We search among 11 crystals of space group F-43m that contain palladium for one with a formation energy of -0.458 eV/atom within 0.050 eV/atom, computing one candidate at a time with r2SCAN in VASP 6.6.1. For each candidate, the mean nearest-neighbour distance is known from earlier calculations. The table lists these values.

```
candidate  mean nearest-neighbour distance (Å)
InAuPdSb                                2.9832
InAuPdSn                                2.9654
CsRbPdCl6                               2.6122
Mg2AlPd                                 2.7741
LiZrAlPd                                2.7442
CsRbPdBr6                               2.7762
LiHfAlPd                                2.7220
AlAg2Pd                                 2.7396
LiMgPdSn                                2.7957
Zn2AlPd                                 2.6422
Sc2InPd                                 2.9303
```

For crystals of space group F-43m that contain palladium, earlier results link a larger mean nearest-neighbour distance with a higher formation energy in most cases. The next choice relies on this.

For LiHfAlPd, the first candidate, we obtain a formation energy of -0.655 eV/atom. To raise the result, we pick Mg2AlPd, whose mean nearest-neighbour distance is larger at 2.7741 Å. The calculation gives -0.425 eV/atom. This crystal matches the target of -0.458 eV/atom, and the search stops after two runs.